## Searching crystals of four elements for a chosen effective electron mass

Here the question is which of 12 crystals of four elements reaches an effective electron mass of 0.17 mₑ, within 0.04 mₑ. We answer it by calculating one candidate after another with PBEsol in GPAW.

The table below collects the band gap of every candidate, taken from earlier calculations.

| candidate | structure | band gap (eV) |
|---|---|---|
| LuIn2BiO6 | P-3m1 | 1.14 |
| K2Mg2SbAs | Imma | 1.26 |
| LaLuAl2O6 | Fm-3m | 3.20 |
| Ba3Hf2SnO9 | P-3m1 | 4.25 |
| Na3SeO4F | I4/mcm | 3.53 |
| Si5Ge2SnC4 | R3 | 0.43 |
| LiScSeS | P-6m2 | 0.79 |
| Al5InSb2As4 | Pmm2 | 0.57 |
| SiAsPO7 | P2_1 | 3.20 |
| BaGeP2O8 | C2/m | 4.43 |
| Hf2TiSiO8 | I-4m2 | 3.78 |
| GePbB2O6 | R-3 | 3.60 |

Among crystals of four elements, a larger band gap mostly goes with a larger effective electron mass, as earlier results show. The search uses this to pick candidates.

The first candidate is LaLuAl2O6, and its effective electron mass is 0.48 mₑ. The value lies above the target, and K2Mg2SbAs, with a smaller band gap of 1.26 eV, comes next. The calculation yields 0.14 mₑ. The search therefore ends with this crystal, after two runs.